Which of 12 crystals of space group R3 has a band gap of 3.02 eV (tolerance 0.07 eV)? Candidates are evaluated sequentially with WC in GPAW 26.7.0.

Earlier calculations give the formation energy of each candidate:

| candidate | formation energy (eV/atom) |
|---|---|
| Li2NbBiO6 | -1.939 |
| ScGa3O6 | -2.317 |
| ScAl2InO6 | -2.813 |
| Ca2ZrHfS6 | -1.768 |
| HfZn2SnO6 | -2.075 |
| ScIn3O6 | -2.106 |
| Li2NbVO6 | -2.467 |
| ScAlGa2O6 | -2.602 |
| YGa2InO6 | -2.209 |
| Na2TaNbO6 | -2.636 |
| ScGa2InO6 | -2.230 |
| ScAlGaInO6 | -2.520 |

Candidates are ordered using a trend found earlier for crystals of space group R3, in which a higher formation energy mostly goes with a smaller band gap.

Starting with Li2NbBiO6, the band gap is 1.62 eV. The result is too low. Next is a crystal with a lower formation energy: ScAlGa2O6, with -2.602 eV/atom. It gives 3.56 eV. From a linear fit to the last two results, the target corresponds to a formation energy near -2.417 eV/atom. Li2NbVO6, at -2.467 eV/atom, is calculated next: 2.58 eV. Linear estimate: formation energy of about -2.528 eV/atom. Among the remaining candidates, ScAlGaInO6 (-2.520 eV/atom) is nearest and yields 3.12 eV. We find no crystal that meets the criterion. The expected formation energy lies between -2.520 eV/atom and -2.467 eV/atom, as inferred from the computed values and the rule used to select candidates. None of the candidates not yet computed has a formation energy in that range. The closest computed value, 3.12 eV, belongs to ScAlGaInO6.